### Finding a target maximum zone-centre phonon frequency without LO shift among crystals of three elements

To find, among 15 crystals of three elements, the one with a maximum zone-centre phonon frequency without LO shift of 312.2 cm⁻¹, within 20.0 cm⁻¹, I calculated the candidates one by one using PET-OMAD-S in UPET 0.3.1.

The table below lists the volume per atom of each candidate, taken from earlier calculations.

| candidate | volume per atom (Å³) |
|---|---|
| GaInN2 (R-3m) | 11.00 |
| PtMo6Si (Pm-3) | 14.80 |
| Cs5NaSe3 (P-62m) | 43.82 |
| YGa5N6 (P2/m) | 10.28 |
| ZrTiC2 (C2/m) | 11.36 |
| Ge3Pb5C2 (I-4m2) | 25.74 |
| In3Te2S (P-3m1) | 26.58 |
| PdPt3Ge4 (Pm) | 16.07 |
| Zn3Te2Se (I4/mmm) | 21.40 |
| ScBN2 (Cm) | 11.24 |
| HfInCu2 (Heusler) | 15.76 |
| Ta2CuRu (I4/mmm) | 15.00 |
| MgCuSn (half-Heusler) | 19.38 |
| TiNbGe4 (F222) | 15.69 |
| Ga2InSb3 (I-4m2) | 30.48 |

Since earlier results for crystals of three elements show that a larger volume per atom mostly comes with a lower maximum zone-centre phonon frequency without LO shift, I let this guide the choice.

The first candidate was Ga2InSb3, with a maximum zone-centre phonon frequency without LO shift of 206.2 cm⁻¹. To bring the value up, the next candidate needed a smaller volume per atom, so I took In3Te2S (26.58 Å³), which gave 142.8 cm⁻¹. The rule of thumb failed for In3Te2S, whose result lay further from the target, so the volume per atom alone does not settle it. The search continued from that point. Being too low, the result pointed to a crystal with a smaller volume per atom. That was Zn3Te2Se, at 21.40 Å³, with a result of 160.1 cm⁻¹. Being too low, the result pointed to a crystal with a smaller volume per atom. That was MgCuSn, at 19.38 Å³, with a result of 229.5 cm⁻¹. A linear estimate from the last two results gives a volume per atom of roughly 16.97 Å³, so I took PdPt3Ge4, the nearest of those left at 16.07 Å³, and got 245.3 cm⁻¹. The value fell short, so I went on to PtMo6Si, whose volume per atom of 14.80 Å³ is smaller. It came out at 317.9 cm⁻¹. That matches 312.2 cm⁻¹, so this crystal is the one the search was after.